## Thickness of a film with (11-20) faces needed to reach a target electron affinity in AlH3 (R-3c)

At which thickness of a film with (11-20) faces does the electron affinity of AlH3 (R-3c) reach 4.662 eV, within 0.070 eV? This is answered here by calculations with PBE+D3 in GPAW. The crystal structures were relaxed beforehand with PBE, a different method from the one used for the values here. Calculations are available only at the following settings: 4.5, 6.7, 9 and 11.2 Å.

At 11.2 Å, the starting point, the result is 4.861 eV. The search began at one boundary of the settings, where the value proved too high. Moving to the only side left, it tries 9 Å and finds 4.629 eV. That result is close enough to the target of 4.662 eV, and no further runs are needed.